### Selection from crystals of space group P4/nmm by maximum zone-centre phonon frequency without LO shift

The aim is to find, among 15 crystals of space group P4/nmm, one with a maximum zone-centre phonon frequency without LO shift of 112 cm⁻¹, within 20 cm⁻¹. Candidates are calculated one by one with r2SCAN+rVV10 in VASP. Candidates and their volume per atom, from prior calculations:

\begin{tabular}{lr}
\hline
candidate & volume per atom (Å³) \\
\hline
HfSiSe & 18.0 \\
HfSiS & 16.4 \\
CdO & 13.3 \\
HfSiTe & 22.1 \\
GeSnO2 & 15.4 \\
SnS & 25.3 \\
SnO & 17.2 \\
CuI & 26.2 \\
PbSe & 28.5 \\
Pb2SeS & 27.5 \\
PbS & 25.9 \\
CuBr & 21.4 \\
SnSe & 27.9 \\
GeO & 13.6 \\
CuSe & 18.9 \\
\hline
\end{tabular}

For crystals of space group P4/nmm, previous results link a larger volume per atom to a lower maximum zone-centre phonon frequency without LO shift in most cases, which informs the next choice.

For Pb2SeS, the first candidate, the maximum zone-centre phonon frequency without LO shift comes out as 185 cm⁻¹. The result exceeds the target. Next is a crystal with a larger volume per atom, PbSe (28.5 Å³), which gives 112 cm⁻¹. This is the crystal sought, and the search ends.